The volume per atom of Si8Ge7C (Amm2) should reach 19.599 Å³ within 0.020 Å³. The strain along [100] under uniaxial stress is varied to find the point. Method: PBEsol, program: GPAW 26.7.0. Calculations can be done for -2, -1, 0, +1 and +2 % and for no other settings.

At 0 %, the first calculation gives 19.696 Å³.
The value so far is too high. It is known that stretching a crystal usually gives it more volume. So the next setting is -2 %. It gives 19.481 Å³.
The last two points on a straight line give about -0.9 % for the target. The run goes to -1 %, the nearest option, and gives 19.593 Å³.
The value is within the tolerance. The target was 19.599 Å³. Runs made: three runs.